### Searching crystals that contain sodium for a wanted band gap

To find which of 8 crystals that contain sodium comes within 0.2 eV of a band gap of 6.4 eV, I ran PBE in Elk for one candidate at a time. Structure relaxation was done earlier, with PBEsol.

The table gives the known mean atomic mass of each candidate.

```
candidate,mean atomic mass (u)
Na2Li2SeO (R3m),25.81
NaF (rock salt),20.99
NaAg3I4 (P-43m),106.78
Na2S (antifluorite),26.01
NaBiS2 (I4_1/amd),74.02
NaScF4 (R-3m),23.99
Na2Be3S4 (P-6m2),22.36
NaCdO2 (P4/mmm),41.85
```

For crystals that contain sodium, earlier results show a smaller band gap mostly in those with a higher mean atomic mass. The search follows this.

I started with Na2S. Its band gap comes out as 2.5 eV.

Since the value is too low, the next choice is NaF, whose mean atomic mass is lower at 20.99 u. The result is 6.3 eV.

This crystal is the one being sought, so the search ends after two runs.